The task is to find the biaxial strain in the (001) plane at which Cu2S (Pn-3m) has a strain normal to the plane of -3.0 %, within 0.6 %. The calculations are carried out with r2SCAN in GPAW 26.7.0. Calculations can only be run at the following settings: -3, -1.5, +1.5 and +3 %.

We start at -1.5 %, which gives 2.9 %.

Our value is too high. It is known that a crystal that is stretched in a plane usually gets thinner across it, so the search continues with +1.5 %. This gives -2.9 %.

This result is close enough to the target, so no further runs are needed.